The target is an elastic constant C33 of 287.37 GPa, within 20.00 GPa. The candidates are 13 crystals of three elements. They are calculated one after the other with MACE-MPA-0 in MACE. We start from earlier calculations of the volume per atom. The table gives it for every candidate.

```
candidate          volume per atom (Å³)
LaFe2As2 (I4/mmm)                  17.4
AlIn5P6 (P-4m2)                    25.6
WMoSi4 (I4_1/amd)                  13.5
ScAsO4 (I4_1/amd)                  12.1
Al2Pd9Ge (P4/mmm)                  15.1
Mg2ZnAu3 (R-3m)                    18.7
B2PN (R3m)                          9.0
In6SbAs5 (P3m1)                    30.8
ScGaN2 (P4/mmm)                    10.8
Sc2InN3 (I4/mmm)                   12.0
Al3SbAs2 (P3m1)                    25.2
GdYN2 (P4/mmm)                     15.2
ScZnTl (P6_3/mmc)                  20.7
```

The choice is guided by earlier results. For crystals of three elements, a larger volume per atom mostly means a lower elastic constant C33.

The search begins with Mg2ZnAu3. The result is 138.65 GPa.

This is too low. The next candidate should have a smaller volume per atom. ScAsO4, at 12.1 Å³, gives 328.39 GPa.

A straight line through the last two results puts the target at a volume per atom of about 13.5 Å³. Of the remaining candidates, WMoSi4 comes nearest, at 13.5 Å³. It gives 574.26 GPa.

Contrary to the rule of thumb, WMoSi4 moved the result away from the target. The volume per atom does not account for everything. More candidates follow. Since the result is too high, the next choice is LaFe2As2, with a larger volume per atom of 17.4 Å³. The calculation gives 127.85 GPa.

A linear estimate from the last two results points to a volume per atom of about 16.0 Å³. The closest candidate left is GdYN2, with 15.2 Å³. Its result is 305.97 GPa.

Its result meets the target of 287.37 GPa. This crystal is the answer.